Sought is the strain along [11-20] under uniaxial stress that brings the mean nearest-neighbour distance of MgB2 (P6/mmm) to 1.9954 Å, to within 0.0006 Å, as calculated with PBEsol in the unnamed plane-wave code. Runs can be done only at -1.5, -1, -0.5 and 0 %.

To begin, 0 % is tried, giving 2.0080 Å. So far the result is too high, and stretching a crystal usually moves its atoms apart. This points to -0.5 % as the next setting. It gives 2.0035 Å. A straight line through the last two runs reaches the target at about -1.40 %. The nearest available setting is -1.5 %, which gives 1.9951 Å. Since this lies within the tolerance of the target value, no further runs are needed.